This search varies the share of Sb replaced by Bi for Sb (bcc). The target is a density of 8.40 g/cm³, give or take 0.10 g/cm³. The calculations use PET-OMat-S in UPET. We can run at 0, 25, 50 and 75 %. No other settings are possible.

A run at 75 % comes first. It gives 10.10 g/cm³. The first run at an extreme setting gave a value that was too high. This leaves settings on one side only. We therefore try 25 %. The result is 8.36 g/cm³. The tolerance is met, so the search ends. It took two runs in total.